How biaxial strain in the (001) plane controls the density of states near the Fermi level of NiSb2 (Pnnm)

For NiSb2 (Pnnm), the density of states near the Fermi level depends on biaxial strain in the (001) plane. Which value gives 0.487 states/eV per atom, within 0.004 states/eV per atom? PBE calculations in VASP 6.6.1 decide. Each run must use one of the listed settings. These are -2.4, -1.2, 0, +1.2 and +2.4 %.

Run one is at +1.2 %. It yields 0.454 states/eV per atom.

This falls short of the target. A single point cannot show the way. At +2.4 %, the second run gives 0.486 states/eV per atom.

Close enough. The target of 0.487 states/eV per atom is reached, and the search ends after two runs.